## Searching crystals that contain nitrogen for a target density

Using PET-OMat-S in UPET, we go through 12 crystals that contain nitrogen one by one, looking for a density of 9.8 g/cm³ within 0.4 g/cm³. For every candidate, the mean atomic mass is known in advance. Here they are:

```
candidate,structure,mean atomic mass (u)
Al2BN3,P3m1,17.80
Ti2Nb3VN6,P3m1,42.45
Zr3Hf2MoN6,Cm,67.55
HfSi4GeN8,P1,33.97
CdSiN2,R-3m,42.13
AlGa2AsN2,Pm,44.89
AlGa2As2N,I-4m2,55.05
Al3GaP2N2,Pm,30.08
TiTa5C3N3,Imm2,85.89
ScAl6GaN8,C2/m,24.29
Ta5NbC3N3,Imm2,89.64
Y2Sc2InN5,Cm,45.26
```

To pick the next candidate, it helps that in earlier results for crystals that contain nitrogen, those with a higher mean atomic mass mostly had a higher density.

The first candidate is AlGa2AsN2, and its density comes out as 4.8 g/cm³. That is too low, so a crystal with a higher mean atomic mass is next: TiTa5C3N3, whose mean atomic mass is 85.89 u. It gives 12.1 g/cm³. A straight line through the last two results puts the target at a mean atomic mass of about 72.97 u. Of the candidates left, Zr3Hf2MoN6 comes nearest (67.55 u), and it gives 9.7 g/cm³. That fits the target of 9.8 g/cm³, so this crystal is the answer.